**Crystals with the rock-salt structure screened for a target volume per atom**

Which of the 12 crystals with the rock-salt structure reaches a volume per atom of 25.52 Å³, within 0.90 Å³? The candidates are calculated in turn with PBEsol+D4, using the unnamed code.

The mean atomic mass is already known for each candidate and is listed below.

```
candidate  mean atomic mass (u)
PbSe                        143
HfN                          96
CdO                          64
ZrN                          53
SnSe                         99
CdS                          72
MgO                          20
LaSe                        109
YSb                         105
MnS                          43
CsBr                        106
KBr                          60
```

Since earlier results for crystals with the rock-salt structure show that a higher mean atomic mass mostly comes with a larger volume per atom, the candidates are chosen with this in mind. We begin with MnS, which gives 14.46 Å³. The result falls short of the target. The next candidate therefore has a higher mean atomic mass: CdS (72 u), which gives 19.26 Å³. A linear estimate from the last two results suggests a mean atomic mass of about 110 u. The closest remaining candidate is LaSe, at 109 u, which yields 26.84 Å³. According to a straight line through the last two points, the target lies at a mean atomic mass of about 103 u. The remaining candidate closest to this is YSb (105 u), giving 28.09 Å³. The result for YSb moved away from the target, against the rule of thumb, so the mean atomic mass is not all that counts. The search continues. Since the value lies above the target, HfN follows, with its lower mean atomic mass of 96 u. It yields 11.30 Å³. The value is below the target, which points to a higher mean atomic mass. Accordingly, SnSe (mean atomic mass 99 u) is calculated and gives 25.65 Å³. This agrees with the target of 25.52 Å³ within the tolerance, which identifies the crystal sought after six runs.